### Finding the biaxial strain in the (001) plane that gives Au (fcc) a chosen volume per atom

Runs with PBEsol in VASP 6.6.1 are used to find the biaxial strain in the (001) plane that brings the volume per atom of Au (fcc) to 16.94 Å³, within 0.01 Å³. Calculations are available only at -2.25, -1.5, -0.75 and 0 %.

A first run at 0 % yields 17.00 Å³. So far the result is too high, and stretching a crystal usually gives it more volume. The search therefore continues with −0.75 %, giving 16.97 Å³. A straight line through the last two runs reaches the target at about −1.50 %. The nearest available setting, −1.5 %, gives 16.94 Å³. That is close enough to 16.94 Å³. The search needed three runs in all.